Target: a density of 5.13 g/cm³ for Mg4Zn3O7 (Cm), to within 0.01 g/cm³, by varying the strain along [001] under uniaxial stress. Calculations were done with PBEsol in VASP. Only -3, -1.5, 0, +1.5 and +3 % can be used as settings for the runs.

The run at 0 % comes out at 5.05 g/cm³.

At this stage the value is too low. Given that stretching a crystal usually lowers its density, the next setting is −1.5 %, at 5.09 g/cm³.

From the last two runs, a linear estimate gives roughly −3.0 %. The run at −3 %, the closest available, yields 5.13 g/cm³.

That falls within the tolerance, which ends the search after three runs.

The runs described above are listed below in the order in which they were carried out.

| strain (%) | density (g/cm³) |
|---|---|
| 0 | 5.05 |
| −1.5 | 5.09 |
| −3 | 5.13 |